Wanted is the pressure at which the density of NbB2 (P6/mmm) comes to 6.888 g/cm³, give or take 0.010 g/cm³. The answer comes from calculations with SevenNet-0 in SevenNet. Results can be obtained at 0, 2.5, 5 and 10 GPa only.

The search begins at 0 GPa, which gives 6.774 g/cm³. So far the value is too low. It is known that pressure raises the density. This points to 5 GPa as the next setting. The result is 6.888 g/cm³. The result is close enough to the target. No further runs are needed.